# Finding the biaxial strain in the (001) plane that gives SrAg2Si2 (I4/mmm) a wanted density

At which biaxial strain in the (001) plane does the density of SrAg2Si2 (I4/mmm) reach 5.844 g/cm³, within 0.010 g/cm³? We answer this with PBE+D3 calculations in VASP. Keep in mind that runs can be done at 0, +1, +2 and +3 % and nowhere in between.

At 0 %, the first result is 5.987 g/cm³.

The value is too high. Since stretching a crystal usually lowers its density, the next setting to try is +2 %, which gives 5.850 g/cm³.

5.850 g/cm³ at +2 % meets the target. In total we needed two runs.